Search log for CdCN2 (R-3m): which share of Cd replaced by Zn gives a density of 4.81 g/cm³, with a tolerance of 0.03 g/cm³? Each point is an r2SCAN calculation in the unnamed code. Available settings for the runs: 0, 33.3, 66.7 and 100 %, and no others.

The search starts at 33.3 %, which gives 4.62 g/cm³. Below target so far. To find out which way to go, the next run is at 66.7 % and gives 4.41 g/cm³. The target should fall at about 3 %, going by a straight line through the last two runs. 0 % is the nearest available choice and gives 4.79 g/cm³. This meets the tolerance. Search finished.